This protocol describes a search for the pressure at which the lattice parameter a of PbS (CsCl type) equals 3.56 Å within 0.01 Å. All runs use r2SCAN+D3(BJ) in GPAW 26.7.0. Keep in mind that calculations are possible at 0, 1.5, 3 and 6 GPa and at no other settings.

We start at 0 GPa and obtain 3.61 Å.

Known from physics: pressure usually shortens the lattice parameters. With the current value too high, the search moves to 3 GPa and obtains 3.56 Å. Since this value is within the tolerance, we stop here, after two runs.